Here the search runs over crystals, not settings: 10 films with (111) faces, each calculated in turn with PBEsol in Quantum ESPRESSO 7.5, until one has a surface energy of 1.2 J/m² within 0.1 J/m².

We start from the mean nearest-neighbour distance values of the candidates, which come from earlier calculations:

| candidate | crystal structure | film | mean nearest-neighbour distance (Å) |
|---|---|---|---|
| Cu3Au(111) | Cu3Au type | 4.3 Å | 2.5608 |
| CuRu3(111) | Cu3Au type | 6.5 Å | 2.5962 |
| BaCl2(111) | fluorite | 12.5 Å | 3.1198 |
| NiMo3(111) | Cu3Au type | 4.4 Å | 2.5453 |
| TiPt3(111) | Cu3Au type | 6.8 Å | 2.6911 |
| Ru(111) | fcc | 6.5 Å | 2.5981 |
| Au(111) | bcc | 17.8 Å | 2.7471 |
| La3Mg(111) | Cu3Au type | 5.8 Å | 3.3334 |
| FeCo3(111) | Cu3Au type | 6.0 Å | 2.4421 |
| Nb(111) | bcc | 7.6 Å | 2.6694 |

Earlier results show a rule for films with (111) faces: if the mean nearest-neighbour distance is larger, the surface energy is mostly lower. The choice follows this rule. The first candidate is TiPt3(111), with a surface energy of 2.1 J/m². The result is above the target, so we move to a larger mean nearest-neighbour distance. The crystal Au(111), at 2.7471 Å, gives 1.2 J/m². This crystal meets the target within the tolerance, and the search ends after two runs.